Which of 11 crystals that contain ruthenium has a density of 15.86 g/cm³, within 0.30 g/cm³? Candidates are calculated one at a time with PBEsol using the unnamed code. For every candidate, the mean atomic mass is already available. The list follows.

```
candidate,structure,mean atomic mass (u)
AlRu5,P-6m2,88.7
YRu2P2,I4/mmm,70.6
NiIr2RuSi8,Cmmm,64.1
TaVRuW,F-43m,129.2
NiPd2RuGe2,P-4m2,86.3
TaAgPtRu,F-43m,146.2
AlRu3Mo2,P4/mmm,87.0
Al6CoNiRu,Imm2,42.3
ZrRu3,Cu3Au type,98.6
TiAl6Ru3,Amm2,51.3
FeCoRuGe,R-3m,72.1
```

Earlier results for crystals that contain ruthenium show a trend. Those with a higher mean atomic mass mostly have a higher density. This trend guides the choice of candidates. The search starts with AlRu3Mo2. The result is 10.34 g/cm³. This lies below the target. Next is TaAgPtRu, whose mean atomic mass is higher, at 146.2 u. Its result is 15.69 g/cm³. The search is complete after two runs. This crystal meets the target.